Which of 12 crystals that contain indium has an effective electron mass of 0.210 mₑ, within 0.010 mₑ? The effective electron mass is calculated with r2SCAN in the unnamed plane-wave code, one candidate at a time.

For every candidate, the minimum direct gap is already available from previous calculations and is listed below.

```
candidate           minimum direct gap (eV)
AlIn2N3 (Immm)                          1.7
InAlN2 (P-6m2)                          1.8
YAlIn2O6 (R3)                           3.4
Y2Sc2InN5 (C2/m)                        1.6
AlGaInAs3 (Imm2)                        1.0
MgIn4HgS8 (F-43m)                       1.5
Ga3InN4 (P3m1)                          1.1
Sr2In2O5 (Ima2)                         1.5
GaInO3 (R3c)                            2.5
Al3Ga2InSb6 (P3m1)                      0.3
Li2In2SeS3 (C2)                         2.5
ZnInAsTe (R3m)                          0.6
```

Guide for the choice: in earlier results for crystals that contain indium, the effective electron mass was mostly larger where the minimum direct gap was larger. The calculation for AlIn2N3, the first candidate, yields 0.154 mₑ. Below the target. Next is GaInO3, whose minimum direct gap is larger at 2.5 eV, with a result of 0.213 mₑ. This is the crystal that was looked for. Total: two runs.